Question: which biaxial strain in the (001) plane brings the band gap of CaSiO3 (cubic perovskite) to 3.96 eV, within 0.01 eV? We use WC calculations in SIESTA 5.4.2 to find out. The available settings are -2.25, -1.5, -0.75 and 0 %. No other values can be used.

We start at -0.75 %. The result is 3.77 eV.

This falls short of the target. One point is not enough to choose a direction. At -2.25 % we get 3.96 eV.

This is close enough to 3.96 eV. We stop after two runs.